Which of 10 crystals of space group R-3 has an elastic constant C11 of 250.5 GPa, within 8.0 GPa? The candidates were calculated one at a time with SevenNet-l3i5+D3(BJ) in SevenNet to answer this.

For each candidate, the formation energy is already known from previous calculations and is shown below.

| candidate | formation energy (eV/atom) |
|---|---|
| Ba2Hf7Se16 | -1.372 |
| Ba2Hf7S16 | -1.752 |
| LuAl3O6 | -3.169 |
| SiSbTe3 | -0.112 |
| Ba2Zr2Ti3O12 | -3.135 |
| La2ScAlO6 | -3.508 |
| LaTaPb2O6 | -2.370 |
| Li2TaNbO6 | -2.614 |
| ScInO3 | -2.612 |
| Li8GeO6 | -1.998 |

Earlier results for crystals of space group R-3 show that those with a higher formation energy mostly have a lower elastic constant C11, and this guided the choice of candidates.

Starting with LuAl3O6, the calculation yields 363.0 GPa. To bring the value down, the search moves to a higher formation energy and takes Li8GeO6 (-1.998 eV/atom), which gives 191.6 GPa. The two most recent results, joined by a straight line, point to a formation energy near -2.400 eV/atom, and LaTaPb2O6, with -2.370 eV/atom the closest of those left, gives 157.7 GPa. Against the expected trend, the result for LaTaPb2O6 lies further from the target, a sign that more than the formation energy matters. The search proceeds. As the result falls short of the target, Ba2Zr2Ti3O12, with a lower formation energy of -3.135 eV/atom, is calculated next and gives 248.2 GPa. This is the crystal the search was looking for, so no further candidates were examined.